The task was to find a crystal with an electron affinity of 3.844 eV, within 0.090 eV, among 10 single layers. Calculations used PBEsol in the unnamed plane-wave code, one crystal after another.

Earlier work had computed the band gap for all candidates. The values follow.

```
candidate      band gap (eV)
CaHBr                  4.059
WSe2                   1.687
CaHCl                  3.757
AlN                    2.979
WO2                    1.431
In2SbAsTe3Se3          0.433
WS2                    1.936
GaS                    2.463
BiSbTe2S               0.754
TiS3                   0.225
```

We relied on a trend seen in single layers. Where the band gap was larger, the electron affinity was mostly smaller. The next candidate was picked on that basis.

1. We started with CaHBr. It gave 2.692 eV.
2. Too low. The next candidate needed a smaller band gap. GaS had 2.463 eV and gave 3.803 eV.

This was the one. It met the target of 3.844 eV, and the search ended after two runs.